### Search over strain along the line at right angles to a shortest lattice vector under uniaxial stress for a target mean nearest-neighbour distance of C (single layer)

The target is a mean nearest-neighbour distance of 1.422 Å for C (single layer), with a tolerance of 0.001 Å. The setting varied is strain along the line at right angles to a shortest lattice vector under uniaxial stress, and each point is calculated with GFN1-xTB in tblite 0.8.0. Calculations are available only at -2, -1, 0, +1 and +2 %.

A first calculation at −2 % returns 1.399 Å. Because stretching a crystal usually moves its atoms apart, a value that is too low points to 0 % as the next setting. That run gives 1.418 Å. The last step did not go far enough. Continuing in the same direction to +1 % yields 1.421 Å. That matches the target of 1.422 Å within the tolerance, and the search stops here.